A target transverse speed of sound among crystals that contain aluminium

We searched 11 crystals that contain aluminium for one with a transverse speed of sound of 3.687 km/s, within 0.070 km/s, computing the transverse speed of sound of each candidate in turn with r2SCAN in VASP 6.6.1. The volume per atom of every candidate is available from earlier calculations and is collected here.

| candidate | structure | volume per atom (Å³) |
|---|---|---|
| Sc3AlN4 | C2/m | 10.709 |
| Al2Ru | antifluorite | 16.430 |
| ZrAlCu2 | Heusler | 14.921 |
| Al2GaSbP2 | P3m1 | 23.212 |
| Al4AsP3 | Pm | 21.056 |
| Al2In2SbAs3 | Pm | 27.139 |
| TiAlRu2 | Heusler | 13.886 |
| Al2GaInP4 | P-4m2 | 21.629 |
| Al2CdSe4 | spinel | 22.901 |
| AlInBiP | P3m1 | 28.716 |
| Al3CuAs2Te2 | P-4m2 | 25.030 |

For crystals that contain aluminium, earlier results show a lower transverse speed of sound mostly where the volume per atom is larger, so this trend guides the search.

The first candidate is Al4AsP3, whose transverse speed of sound comes out as 4.245 km/s. This is too high, so we turned to a crystal with a larger volume per atom: Al2GaSbP2, whose volume per atom is 23.212 Å³, gives 3.473 km/s. Joining the last two results by a straight line suggests a volume per atom of roughly 22.614 Å³. The closest remaining candidate is Al2CdSe4, at 22.901 Å³, which yields 2.412 km/s. Against the rule of thumb, Al2CdSe4 took the value further from the target, which shows that the volume per atom alone does not decide the outcome. The search went on. Since the result is too low, we chose Al2GaInP4, whose volume per atom is smaller at 21.629 Å³, and obtained 3.705 km/s. That is close enough to the target, 3.687 km/s, and the search ends with this crystal after four runs.